For LiNbO3 (R-3c), the pressure is sought at which the band gap equals 4.595 eV, with a tolerance of 0.010 eV. The values are obtained from calculations with HSE06@PBE in GPAW 26.7.0. The atomic positions and cell shapes were taken from earlier relaxations carried out with PBE. Only the settings 0, 5, 10 and 20 GPa are accessible to calculation.

An initial calculation at 0 GPa yields 4.456 eV. Because the initial run employed an extreme setting and its result fell short of the target, the search can continue in one direction only. The setting 10 GPa is taken next and yields 4.594 eV. This agrees with the target within the tolerance, so no further calculation is required.